The aim is to find the biaxial strain in the (0001) plane at which the mean nearest-neighbour distance of BaReO3 (P6_3mc) reaches 2.1577 Å, within 0.0008 Å. Calculations with PET-OMAD-S in UPET answer this. Each calculation must use one of the settings -2, -1, 0, +1 and +2 %. Settings outside this list are not available.

At 0 %, the result is 2.1553 Å. The result lies below the target. To find the direction, a second run follows at +2 %, giving 2.1521 Å. The last step went the wrong way. The next run is at -1 %, on the other side. It gives 2.1591 Å. Between the neighbouring settings -1 % and 0 %, the result passes the target of 2.1577 Å. Neither of the two results is close enough to count. The closest is the one for -1 %, at 2.1591 Å. The target would be reached at about -0.6 % if the result varied linearly between them.